SiC (zinc blende): finding the share of Si replaced by V that gives the wanted lattice parameter a

We look for the share of Si replaced by V at which the lattice parameter a of SiC (zinc blende) reaches 4.3535 Å, within 0.0020 Å, and answer this with TM calculations in VASP 6.6.1. We restrict the search to 0, 3.7, 6.25 and 12.5 %, since the setup allows runs at these settings only.

We begin with a run at 0 %, which gives 4.3443 Å. Because the first run starts at the end of the available range and falls short of the target, the search continues only on the remaining side. Setting 6.25 % follows and yields 4.3589 Å. Drawing a straight line through the last two results, we expect the target at about 3.9 %. The closest setting we can use is 3.7 %, which gives 4.3531 Å. The result matches 4.3535 Å within the tolerance, and the search stops after three runs.